Using LAK in VASP 6.6.1, we seek the strain along [100] under uniaxial stress for which the uniaxial stress of FeSi2 (P4/mmm) comes to 4.8 GPa, allowing a tolerance of 0.5 GPa. Runs were possible at -1.5, -0.75, +0.75 and +1.5 % and at no other settings, which limits the question to these points.

Starting at +0.75 %, the calculation returns 2.6 GPa.

The value so far was too low. Because more stretching needs more tensile stress, the next run used +1.5 %, which gave 4.9 GPa.

The value is therefore acceptable, and the search concludes after two runs in total.